### Picking a crystal by minimum direct gap from among crystals that contain niobium

We have 12 crystals that contain niobium, and we want the one whose minimum direct gap comes to 0.883 eV, give or take 0.050 eV. Each candidate gets its own PBE+D3(BJ) calculation in GPAW 26.7.0. The table below lists the mean nearest-neighbour distance for each candidate, taken from earlier calculations.

| candidate | structure | mean nearest-neighbour distance (Å) |
|---|---|---|
| NbBiI8 | C2/m | 2.8457 |
| LuNbP2I2 | Pm | 2.6214 |
| ScNbP2I2 | Pm | 2.5820 |
| NbAlAs2Br2 | Pm | 2.5245 |
| NbS2Cl2 | C2/m | 2.3270 |
| NbBiC2 | R3m | 2.1174 |
| NbAlBr2N2 | Pm | 2.1873 |
| TaNbMo2O11 | R3m | 1.8042 |
| Li2NbPS6 | R3 | 2.1726 |
| Nb2BiSbCl16 | C2 | 2.3840 |
| NbSeSBr2 | C2/m | 2.4616 |
| NbBiC2 | P6_3mc | 2.1170 |

For crystals that contain niobium, earlier results suggest that a larger mean nearest-neighbour distance mostly goes with a smaller minimum direct gap. That tells us which candidate to try. First up is NbBiC2 (R3m), with a minimum direct gap of 0.967 eV. The result exceeds the target. The next choice, Li2NbPS6, has a larger mean nearest-neighbour distance of 2.1726 Å and gives 0.903 eV. That settles it: this is the crystal we were looking for, found after two runs.